The target is a volume per atom of 24.09 Å³ for HfSn3Se5S3 (Pm), with a tolerance of 0.02 Å³. The setting varied is biaxial strain in the (001) plane, and each point is calculated with SevenNet-0+D3(BJ) in SevenNet. The accessible settings are limited to -2.25, -1.5, -0.75 and 0 %.

The first run, at 0 %, gives 24.23 Å³.

The current value is too high. It is known that stretching a crystal usually gives it more volume. Accordingly, -1.5 % comes next and yields 23.95 Å³.

A straight line through the two latest results crosses the target at roughly -0.75 %. With -0.75 % as the nearest available setting, the run gives 24.10 Å³.

That matches the target of 24.09 Å³ within the tolerance, and the search stops here.